In this exercise we ask at which biaxial strain in the (010) plane the density of WSiGe (C2/m) reaches 11.324 g/cm³, within 0.040 g/cm³. We answer it with PBEsol calculations in GPAW. Only the settings -2.4, -1.2, 0, +1.2 and +2.4 % are open to us, so we work with these.

Our first try is at +1.2 %, and it comes out at 10.924 g/cm³. The value so far is too low. Since stretching a crystal usually lowers its density, the next setting should be -1.2 %. It gives 11.306 g/cm³. The result falls within the tolerance, so the search is finished after two runs.